I looked for the thickness of a film with (101) faces at which CoCuSn4 (P4/mmm) has a density of states near the Fermi level of 0.62 states/eV per atom, allowing 0.01 states/eV per atom either way, and used r2SCAN in the unnamed plane-wave code for every run. Runs can be done at 3.6, 7.2, 10.8 and 14.4 Å and at no other setting.

The search began at 14.4 Å, with a result of 0.45 states/eV per atom.

My first run used a setting at one end of the available range, and its value was already too low. That left only the settings on one side, so I ran 7.2 Å next, which gave 0.51 states/eV per atom.

The last step went the right way but not far enough, so I went on to 3.6 Å. It gave 0.62 states/eV per atom.

Since this lies within the tolerance, no further runs were needed. The search took three runs in total.

For reference, here are all of these runs in the order they were carried out.

```
thickness (Å)  DOS within 0.2 eV of the Fermi level (states/eV per atom)
14.4                                                                0.45
7.2                                                                 0.51
3.6                                                                 0.62
```